## Finding the thickness of a film with (100) faces that gives Ti2SiGe (Pmn2_1) the wanted work function

Here we search for the thickness of a film with (100) faces that gives Ti2SiGe (Pmn2_1) a work function of 4.115 eV, within 0.020 eV. Each run is a calculation with r2SCAN in GPAW. The available settings are 3.7, 5.5, 7.3 and 9.2 Å, and runs can only be done at these values.

Our first run is at 3.7 Å. It gives 4.373 eV. Here is what we know so far: the first run used the end of the range, and its value is too high. The remaining settings all lie on one side of it. Trying 5.5 Å next, we get 4.106 eV. Good, that lies within the tolerance of the target value. The search ends here.